Selecting a crystal with a target formation energy from crystals that contain lead

To identify a crystal with a formation energy of 1.10 eV/atom (tolerance 0.08 eV/atom) among 10 crystals that contain lead, PBEsol calculations were run in the unnamed plane-wave code for one candidate at a time. The following table gives the mean atomic mass of each candidate, which was available beforehand.

```
candidate	mean atomic mass (u)
SnPb6Te7 (R-3m)	161
CdSnPb2Se4 (R3m)	120
ZrPbBi2O6 (Pmm2)	81
OsPb (P2_13)	199
ZnPbSe2 (R-3m)	108
Cu2GePbS4 (I-4)	67
LiPbBO4 (I-4)	41
ZrTiPb2O6 (P2_1/c)	65
CuPbAs (P4_2/mmc)	115
Ag2PbO2 (I4_1/amd)	91
```

Earlier results for crystals that contain lead showed that those with a higher mean atomic mass mostly had a higher formation energy. This guided the choice of candidates. A first calculation for ZnPbSe2 yielded a formation energy of −0.44 eV/atom. Since the value fell short of the target, the next candidate had a higher mean atomic mass. This was SnPb6Te7 (161 u), which gave −0.36 eV/atom. The next candidate, OsPb, was chosen for its higher mean atomic mass of 199 u, because the previous value was too low. It gave 1.10 eV/atom. This crystal met the requirement, and the search ended after three runs.